# Finding the biaxial strain in the (110) plane that gives SiGe (zinc blende) a chosen minimum optical phonon frequency

This section searches for the biaxial strain in the (110) plane that gives SiGe (zinc blende) a minimum optical phonon frequency of 400.2 cm⁻¹, within 1.0 cm⁻¹, using PBE in CP2K. The workflow can run calculations only at -1.6, -0.8, +0.8 and +1.6 %.

The first run, at -1.6 %, gives 403.0 cm⁻¹.

With the first result too high and the first setting already at the edge of the range, there is only one direction left to search. Running +0.8 % next gives 390.3 cm⁻¹.

Drawing a straight line through the last two results, we expect the target near -1.07 %. We run the closest available setting, -0.8 %, and get 400.3 cm⁻¹.

That is close enough to 400.2 cm⁻¹ to fall within the tolerance, and the search stops after three runs.

Here is the full list of runs, kept in the same order as they were made.

| strain (%) | min. optical phonon at Γ (cm⁻¹) |
|---|---|
| -1.6 | 403.0 |
| 0.8 | 390.3 |
| -0.8 | 400.3 |